The question here is at which uniaxial strain along z the shortest interatomic distance of WSe2 (rutile) reaches 2.485 Å, to within 0.002 Å. We answer it with PBE calculations in the unnamed code. Runs were not possible at arbitrary settings. We could use -3.31, 0, +1.14 and +2.6 % and no others.

The first run, at 0 %, gives 2.513 Å. The result so far is too high. Since stretching a crystal usually moves its atoms apart, the next setting should lie on the side that corrects this, so we ran -3.31 %, which gave 2.486 Å. That is close enough to the target of 2.485 Å, and no further runs were needed. In total the search took two runs.